This search looks for the pressure that brings the mean nearest-neighbour distance of ScAlO3 (I4/mcm) to 1.894 Å, with a tolerance of 0.001 Å, using PBEsol calculations run in Quantum ESPRESSO. We were able to run the calculations at 0, 3, 6 and 12 GPa, and at no other settings.

At 0 GPa, the starting point, the result is 1.908 Å. Because pressure usually brings the atoms closer together, a result that is too high tells us which side of the range to try next. We therefore choose 6 GPa and obtain 1.894 Å. This is within the tolerance of the target, so the search ends here.